Calculations with PET-OMat-S in UPET are used to find the pressure at which LiI (rock salt) attains a mean nearest-neighbour distance of 2.89 Å, to within 0.01 Å. Runs can be carried out at 0, 1, 2 and 3 GPa, and at no other setting.

A first calculation at 0 GPa yields 3.01 Å. Physical reasoning fixes the next step. The present value is too high, and pressure usually brings the atoms closer together, so the search continues with 1 GPa, giving 2.96 Å.

By a linear estimate through the last two points, the target lies at about 2.4 GPa. The next run therefore uses 2 GPa and gives 2.92 Å. A linear estimate from the last two results places the target near 2.7 GPa. The closest setting available, 3 GPa, yields 2.89 Å. The result therefore matches the target of 2.89 Å within the tolerance, and no further runs are needed.